### Search over share of S replaced by Se for a target formation energy in PbS2 (Fd-3m)

For PbS2 (Fd-3m), runs with r2SCAN in the unnamed code search for the share of S replaced by Se that brings the formation energy to -0.106 eV/atom, within 0.001 eV/atom. At settings other than 0, 37.5, 62.5, 75 and 100 %, no runs can be done.

The search begins at 0 %, with a result of -0.101 eV/atom. Starting from an extreme setting gave a value that was too high. That leaves settings on one side only, and 62.5 % comes next, with a result of -0.106 eV/atom. This falls within the tolerance, so the search for -0.106 eV/atom ends with two runs.